At which pressure does the volume per atom of Si3Ge3N8 (Pm) come to 11.28 Å³, to within 0.02 Å³? This is answered here by PBEsol calculations using the unnamed code. The available settings are restricted to 0, 2, 4 and 6 GPa.

The search is begun at 0 GPa, where 11.39 Å³ is found. So far the value is too high. It is known that pressure lowers the volume per atom, and the search is therefore moved to 2 GPa, where 11.29 Å³ results. With this result inside the tolerance, the search is complete after two runs.